**On locating a prescribed band gap among crystals that contain nitrogen**

One of 10 crystals that contain nitrogen with a band gap of 2.89 eV, within a tolerance of 0.10 eV, is sought. The candidates are calculated in turn with PBE+D3, using GPAW. The crystal structures had been relaxed beforehand with PBEsol.

The following table gives the mean atomic mass of the candidates, which is available before any calculation is made.

| candidate | mean atomic mass (u) |
|---|---|
| CsCuSnN2 (P-4m2) | 69 |
| GaAlN2 (P3m1) | 31 |
| GaInAsN (Pmm2) | 68 |
| Al5InP3N3 (Cm) | 32 |
| AlGaAsN (Pmm2) | 46 |
| Li4Ge3SnN4O4 (P1) | 30 |
| LiGeNO (Pca2_1) | 27 |
| Sn3N4 (P31c) | 59 |
| AlGaPN (Cm) | 35 |
| Ga2InN3 (Cm) | 49 |

The choice is guided by a trend seen in earlier results for crystals that contain nitrogen: among them, a higher mean atomic mass mostly goes with a smaller band gap.

The calculation is first performed for Sn3N4, yielding a band gap of 0.34 eV. To raise the result, a crystal with a lower mean atomic mass is required, and Li4Ge3SnN4O4, with 30 u, is selected. It gives 2.86 eV. The target of 2.89 eV is met within the tolerance, and the search among the crystals ends here.